The task is to find the biaxial strain in the (010) plane at which Ta2O5 (C2/c) has a band gap of 3.388 eV, to within 0.020 eV. The band gap is calculated with r2SCAN in VASP. Only the settings 0, +0.75, +1.5 and +2.25 % are available for the runs, so the answer has to be one of these.

We start at 0 %. The result is 3.604 eV.

Next comes +0.75 %, which gives 3.517 eV. It is chosen because the first run, made at the extreme setting, gave a value that was too high, so only settings on the opposite side are left to try.

The result improved without reaching the target. Continuing in the same direction to +2.25 % yields 3.359 eV.

Since the target falls between the values found at +0.75 % and +2.25 %, we try +1.5 %, which lies between them, and obtain 3.435 eV.

The settings +1.5 % and +2.25 % are neighbours, and the target of 3.388 eV lies between their results, but neither result is within the tolerance. The closer of the two is +2.25 %, with 3.359 eV. A straight line between the two results reaches the target at about +1.96 %.